The task is to find the biaxial strain in the (001) plane at which SiGe3 (C2/m) has a density of 4.67 g/cm³, to within 0.01 g/cm³. Each run uses PET-MAD-S 1.6 in UPET. Runs can only be done at -3, -2, -1 and 0 %. Nothing in between is available.

A first run at 0 % gives a value of 4.61 g/cm³. We know that stretching a crystal usually lowers its density. With the value so far too low, the next setting to try is -2 %. It gives 4.73 g/cm³. A straight line through the last two runs reaches the target at about -1.0 %. The nearest available setting is -1 %, which gives 4.67 g/cm³. The target of 4.67 g/cm³ is met within the tolerance, and the search finishes after three runs.